The aim was to find the biaxial strain in the (001) plane that brings the mean nearest-neighbour distance of MgZn4O5 (C2/m) to 2.1089 Å, within a tolerance of 0.0010 Å, on the basis of MACE-MPA-0+D3(BJ) calculations carried out in MACE 0.3.16. Runs can be carried out only at -1.5, -1, -0.5 and 0 %, with no intermediate settings.

The search starts at 0 % with a result of 2.1303 Å. With the current value too high, the choice of the next setting follows from the fact that stretching a crystal usually moves its atoms apart. Accordingly, -0.5 % is calculated next and yields 2.1263 Å. Moving in the same direction to -1 %, since the last step had not gone far enough, we find 2.1182 Å. The linear estimate based on the last two runs is about -1.57 %, and the closest setting that can be used, -1.5 %, gives 2.1087 Å. The value is within the tolerance, which ends the search.